Using SevenNet with SevenNet-l3i5, I determine which of 13 crystals of space group R-3m has a longitudinal speed of sound of 6.669 km/s, to within 0.100 km/s, by calculating one candidate after another. For each candidate the volume per atom is available from earlier calculations and is listed here.

```
candidate   volume per atom (Å³)
Ta2Al3Co                    14.7
Rh3Si2Se2                   15.5
Ca3La3Pb2                   33.3
Hf2Cr3CN4                   10.2
CaLi2Mn3O8                  12.0
BaPbF4                      19.3
FeCoSi4                     12.9
Mg2Sc3AlO8                  11.6
Y4AlN5                      13.6
Mn3Ni3Ge2                   11.5
EuAgO2                      18.2
Y2ScInN4                    13.5
MgPtO2                      11.8
```

Among crystals of space group R-3m, a larger volume per atom has mostly gone with a lower longitudinal speed of sound in earlier results. I let this guide my choice.

1. For the first candidate, Mn3Ni3Ge2, the result is 4.816 km/s.
2. The last value is too low. I continue with Hf2Cr3CN4, whose volume per atom of 10.2 Å³ is smaller, and get 6.630 km/s.

This is the crystal sought. The search is complete.